The question is at which biaxial strain in the (11-20) plane the volume per atom of Ge2SiN4 (R3m) reaches 9.531 Å³, within 0.050 Å³. It is answered by calculations with PBEsol in Quantum ESPRESSO 7.5. At settings other than 0, +1.5, +3 and +4.5 %, no runs could be done.

Starting at +1.5 %, one obtains 9.623 Å³.

It is known that stretching a crystal usually gives it more volume. With the current value too high, the search therefore moves to 0 %, where the result is 9.393 Å³. Of the two neighbouring settings 0 % and +1.5 %, whose results bracket the target of 9.531 Å³, neither lies within the tolerance. The best available value is 9.623 Å³, obtained at +1.5 %. A linear interpolation places the target at about +0.9 %.